### Finding the pressure that gives PbTiO3 (P4mm) the wanted volume per atom

Here we search for the pressure that gives PbTiO3 (P4mm) a volume per atom of 11.25 Å³, within 0.07 Å³. Each run is a calculation with PBEsol in VASP. Only the settings 0, 4, 8 and 16 GPa can be used for the runs, so we have to pick from this list.

Our first run is at 4 GPa. It gives 12.02 Å³. The value so far is too high. Since pressure lowers the volume per atom, the next run uses 8 GPa, and it gives 11.70 Å³. If we draw a straight line through the last two results, it hits the target at about 13.6 GPa. We run the nearest available setting, 16 GPa, and get 11.25 Å³. We have hit the target of 11.25 Å³ closely enough, so no more runs are needed. In total the search took three runs.